The question is at which strain along [100] under uniaxial stress the uniaxial stress of SrZn2N2 (P2/m) reaches 1.39 GPa, within 0.10 GPa. It is answered by calculations with optB88-vdW in VASP. At settings other than -1.6, -0.8, +0.8 and +1.6 %, no runs could be done.

The first run, at +0.8 %, gives 0.73 GPa.

It is known that more stretching needs more tensile stress. With the current value too low, the search therefore moves to +1.6 %, where the result is 1.42 GPa.

The result therefore agrees with the target of 1.39 GPa within the tolerance, and no further run is needed.